At what strain along [100] under uniaxial stress does the mean nearest-neighbour distance of Co4Cu (Cm) come to 2.408 Å? A result within 0.002 Å is accepted, and each run is made with PBEsol in VASP. It is assumed that runs are possible at -3, -2, -1 and 0 % and at no other settings.

A starting value of 2.431 Å is obtained at 0 %. The next setting is fixed by the observation that stretching a crystal usually moves its atoms apart. As the present value is too high, the run is made at -2 %. It gives 2.409 Å. The target of 2.408 Å is thus met within the tolerance, and the search is complete after two runs.